In2TeC (R3m): vary biaxial strain in the (0001) plane until the mean nearest-neighbour distance is 2.371 Å (tolerance 0.001 Å). Calculated with PBEsol using GPAW 26.7.0. Runs are available only at -2, -1, 0, +1 and +2 %.

First run at 0 % gives 2.357 Å. Value so far is too low. Since stretching a crystal usually moves its atoms apart, the next setting is +1 %, which gives 2.364 Å.

Estimate by straight line: +2.0 %. Next run at +2 %: 2.371 Å. The result is close enough to 2.371 Å. Search ends.